Which of these 13 crystals that contain tin has a band gap of 3.24 eV, within 0.10 eV? Each candidate is calculated in turn, with r2SCAN+rVV10 in VASP 6.6.1. The crystal structures were relaxed beforehand with a different method, r2SCAN.

Known beforehand: the mean atomic mass of every candidate.

```
candidate   structure  mean atomic mass (u)
SiGeSnO6           P1                    35
Cu2AgSn       Heusler                    88
Sn4PbTe5       I4/mmm                   132
SnPb3Te4       P4/mmm                   156
Co3SiSn3           Cm                    80
Si3Ge5SnPb         P1                    77
GeSn2Pb          P3m1                   129
Hf2GeSnO8          P2                    56
KLiSn4Cl10       I422                    55
SnC            P6_3mc                    65
Sn2Te3Se         R-3m                   117
HfSnO4         P2_1/c                    60
SiSn        CsCl type                    73
```

Among crystals that contain tin, earlier results link the two properties. When the mean atomic mass is higher, the band gap is mostly smaller. The choice follows this. Si3Ge5SnPb is calculated first. It gives 0.47 eV. Too low. Next comes a crystal with a lower mean atomic mass, SiGeSnO6 (35 u). Result: 3.66 eV. By a linear estimate the target lies at a mean atomic mass near 41 u. Among those left, KLiSn4Cl10 is closest (55 u). Its result: 3.24 eV. This crystal matches the target 3.24 eV. The search stops after three runs.